This run series determines the biaxial strain in the (001) plane at which the longitudinal speed of sound of ZnSe (zinc blende) reaches 4.378 km/s, within 0.004 km/s. Each run is a PBEsol calculation in Quantum ESPRESSO. Calculations are restricted to the settings 0, +0.75, +1.5 and +2.25 %.

Run one uses 0 %. It yields 4.404 km/s. The first run used the setting at one end of the range, and its value is too high. Only settings on one side of it remain. The next run uses +1.5 %. It gives 4.352 km/s.

Fitting a straight line to the last two runs gives an estimate of +0.75 %. The run is made at +0.75 %, the nearest available setting. The result is 4.378 km/s. This meets the tolerance. The workflow ends the search.